## The lattice parameter c of CsInO2 (P6_3/mmc) as a function of pressure

At which pressure does the lattice parameter c of CsInO2 (P6_3/mmc) reach 13.165 Å, within 0.040 Å? I answer this question with calculations using PBE in SIESTA. Calculations are available only at the following settings: 0, 4, 8 and 16 GPa.

A first calculation at 0 GPa yields 13.429 Å.

The value so far is too high. Since pressure usually shortens the lattice parameters, I move to 8 GPa, which gives 13.003 Å.

The straight line through the previous two results meets the target near 5.0 GPa. I chose 4 GPa as the closest setting and obtained 13.192 Å.

This meets the target of 13.165 Å within the tolerance, which concludes the search.

I summarise the runs of this section in the table below, keeping the order in which they were done.

```
pressure (GPa)	c (Å)
0	13.429
8	13.003
4	13.192
```